For Ge (P6_3/mmc), we seek the pressure that yields a Poisson's ratio of 0.2608 to within 0.0030, by means of PET-OMAD-S calculations in UPET 0.3.1. The settings considered here are limited to 0, 1.5, 3 and 6 GPa.

The search begins at 0 GPa, where the value is 0.2184.

With the extreme setting yielding an insufficient value in the first run, the remaining candidates all lie on a single side. The subsequent calculation at 1.5 GPa returns 0.2596. As this matches 0.2608 within the tolerance, the procedure is complete after two runs.